# Control of density in Ta2NbWC4 (P-6m2) by biaxial strain in the (0001) plane

We seek the biaxial strain in the (0001) plane for which the calculated density of Ta2NbWC4 (P-6m2) equals 12.985 g/cm³ within 0.040 g/cm³. All runs use PBEsol in VASP 6.6.1. The setting can take only the values -3, -2, -1 and 0 %, and each run uses one of these.

The first run, at 0 %, gives 12.892 g/cm³. The current value is too low, and stretching a crystal usually lowers its density. Accordingly, -2 % is chosen next. It gives 13.315 g/cm³.

Since the target falls between the values at -2 % and 0 %, the next run is at -1 %. It gives 13.103 g/cm³. Neither -1 % nor 0 % gives a result within the tolerance, although these neighbouring settings bracket the target of 12.985 g/cm³. Of the two, 0 % is closer, with 12.892 g/cm³. Interpolating linearly between them gives about -0.4 % for the target.